Using MACE-MPA-0 in MACE 0.3.16, we search for the biaxial strain in the (0001) plane that gives ScInN2 (R-3m) a strain normal to the plane of -0.529 %, within a tolerance of 0.100 %. In this set of calculations, runs are possible at -2, -1, +1 and +2 % and nowhere in between.

A first run at +2 % comes out at -1.059 %. The current value is too low. From physics, a crystal that is stretched in a plane usually gets thinner across it, so the search moves on to +1 %. The result is -0.543 %. This lands close enough to -0.529 %, and we stop.